The target is a band gap of 1.33 eV for NiO2 (single layer), with a tolerance of 0.01 eV. The setting to be varied is the biaxial strain in its plane. All runs use PBEsol in Quantum ESPRESSO. Calculations are available only at the following settings: -1.5, 0, +1.5 and +3 %.

The first run, at -1.5 %, gives 1.42 eV. The value from the first run is too high. That run used the outermost setting, so nothing lies further in that direction. We therefore turn to 0 %, and obtain 1.33 eV. That value falls within the tolerance, and the search stops here.